# Screening crystals of three elements by their maximum zone-centre phonon frequency without LO shift

Which of 10 crystals of three elements has a maximum zone-centre phonon frequency without LO shift of 489 cm⁻¹, within 20 cm⁻¹? To find out, the maximum zone-centre phonon frequency without LO shift is calculated for one candidate at a time with PET-MAD-S 1.6 in UPET.

The following table gives the known mean atomic mass of each candidate.

\begin{tabular}{lrr}
\hline
candidate & structure & mean atomic mass (u) \\
\hline
CaLiMg2 & P4/mmm & 24 \\
ZrTi7N4 & Amm2 & 40 \\
HfNbSi & P3m1 & 100 \\
Zr6CN3 & R3 & 60 \\
MgHgSb & half-Heusler & 116 \\
TiRu2W & P4/mmm & 108 \\
Ti4MoN5 & C2/m & 36 \\
Zr3HfN4 & P4/mmm & 64 \\
ZnHgP & half-Heusler & 99 \\
Na2WS4 & spinel & 51 \\
\hline
\end{tabular}

In earlier results for crystals of three elements, a higher mean atomic mass has mostly been accompanied by a lower maximum zone-centre phonon frequency without LO shift. We use this trend to decide which of the candidates to examine.

The first candidate is TiRu2W, and its maximum zone-centre phonon frequency without LO shift comes out as 281 cm⁻¹. Since the value lies below the target, we turn to a crystal with a lower mean atomic mass, namely Zr3HfN4 with 64 u, and obtain 488 cm⁻¹. With that, the search is over, since this crystal matches the target within the tolerance after two runs.